Setting the minimum direct gap of Ga2TeSe (P3m1) by adjusting the biaxial strain in the (0001) plane

For Ga2TeSe (P3m1), I determine with PBE+D3(BJ) calculations in GPAW 26.7.0 the biaxial strain in the (0001) plane at which the minimum direct gap comes to 0.183 eV within 0.010 eV. Calculations were feasible at -1.6, -0.8, 0, +0.8 and +1.6 % and at no other setting.

I start at 0 % and obtain 0.303 eV. The value so far exceeds the target. To find the right direction, I make a second run at -0.8 % and find 0.440 eV. Drawing a straight line through the two most recent results, I place the target at about +0.70 %. The calculation at +0.8 %, the closest setting available, yields 0.209 eV. I continue in the same direction to +1.6 %, as the previous step was too short. It gives 0.180 eV. The result agrees with 0.183 eV within the tolerance, which concluded the search. In total I made four runs. Interpolated between the runs, the exact value of 0.183 eV lies at about +1.517 %.